# The volume per atom of MgCdSeS (P3m1) as a function of share of Cd replaced by Zn

For MgCdSeS (P3m1), we seek the share of Cd replaced by Zn at which the volume per atom comes to 22.609 Å³ within 0.100 Å³, using PBEsol calculations in VASP 6.6.1. Calculations are available only at 0, 33.3, 66.7 and 100 %, so the answer must be chosen from these settings.

At 0 %, the starting point, the result is 25.344 Å³. The opening run, at the outermost setting, returned a value that is too high. The remaining candidates all lie on one side of it, so 66.7 % follows, with a result of 23.404 Å³. The last two points, joined by a straight line, meet the target at roughly 94 %. The closest available setting is 100 %, with a result of 22.544 Å³. This agrees with the target of 22.609 Å³ within the tolerance, so the search ends after three runs.